## Screening of crystals that contain germanium for a target effective electron mass

Question: which of 9 crystals that contain germanium has an effective electron mass of 0.30 mₑ, within 0.02 mₑ? The effective electron mass is calculated with PBEsol in VASP, one candidate at a time. The crystal structures were relaxed beforehand with PBE. The candidates and their band gap, taken from earlier calculations:

```
candidate	structure	band gap (eV)
Ge3Sn3N8	Pm	0.5
Zn4SiGe2SnN8	P1	1.5
Sc2SiGeO7	Cm	4.3
HfGe5N8	Pm	1.5
GeSnC2	P6_3mc	1.2
MgZnGe2O6	R3	2.6
Cs2RbGe3I9	P-3m1	0.6
Cs2GePbI6	P4/m	1.0
Si3Ge2O10	C2	4.4
```

Among crystals that contain germanium, a larger band gap mostly goes with a larger effective electron mass, according to earlier results. The choice of the next candidate follows this trend.

1. The first candidate is HfGe5N8. Its effective electron mass comes out as 0.25 mₑ.
2. Since the result falls short of the target, the search turns to MgZnGe2O6, whose band gap is larger, at 2.6 eV. Its result is 0.26 mₑ.
3. The value is below the target. The next candidate, Sc2SiGeO7, has a larger band gap (4.3 eV) and gives 2.30 mₑ.

Search ended without a match. From the results obtained and the search rule, the wanted crystal should have a band gap between 2.6 eV and 4.3 eV. No untried candidate falls in this interval. Closest result: MgZnGe2O6, with 0.26 mₑ.